## Screening films that contain silver for a target work function

The question is which of 11 films that contain silver has a work function of 4.701 eV, within 0.050 eV. The work function is calculated with PBE in GPAW, one candidate after the other. The table lists the mean nearest-neighbour distance of each candidate from earlier calculations.

```
candidate       crystal structure                     film  mean nearest-neighbour distance (Å)
Ti2Ag(001)                      –  12 Å, Ag at the surface                                 2.88
NaYInAg(110)                 P4mm                    7.7 Å                                 3.11
LiInAg2(110)              Heusler                    9.4 Å                                 2.81
MgScAg(100)                     –   7 Å, Mg at the surface                                 2.91
Al3CuAg(11-20)               P3m1                    4.3 Å                                 2.59
InAgAu3(11-20)               P3m1                    9.2 Å                                 2.79
Li2AgSn(110)              Heusler                    9.2 Å                                 2.87
ScAg2(001)                      –  14 Å, Ag at the surface                                 2.93
CaAg(100)                    Cmcm                    8.2 Å                                 2.98
AgAu(11-20)                  R-3m                    5.9 Å                                 2.82
NiCu4Ag(010)                   Cm                    3.7 Å                                 2.49
```

Among films that contain silver, a larger mean nearest-neighbour distance mostly goes with a smaller work function. Earlier results show this, and the search uses it.

1. The search begins with MgScAg(100), which gives 3.562 eV.
2. This is too low. So a crystal with a smaller mean nearest-neighbour distance is next: Al3CuAg(11-20), with 2.59 Å. It gives 4.381 eV.
3. Too low. We pick a candidate with a smaller mean nearest-neighbour distance, NiCu4Ag(010) (2.49 Å). The result is 4.673 eV.

This is the one that was looked for. The search stops after three runs.